Finding the share of O replaced by N at which LiVMnO4 (Cmcm) has a given gap between filled and empty levels

Find the share of O replaced by N for which the gap between filled and empty levels of LiVMnO4 (Cmcm) equals 0.391 eV, within 0.020 eV. The calculations use PBEsol and run in the unnamed code. Calculations are available only at 0, 4.17, 6.25 and 12.5 %.

At 12.5 %, the first calculation gives 0.000 eV. Step 2. The value from the first run is too low. That run used an end setting, so all remaining settings lie on one side of it. We take 6.25 % next. The result is 0.045 eV. Right direction, not far enough. Next is 4.17 %, which gives 0.110 eV. The value moved toward the target but did not reach it. So we continue to 0 %. It gives 0.398 eV. That is within the tolerance, and no further run is needed.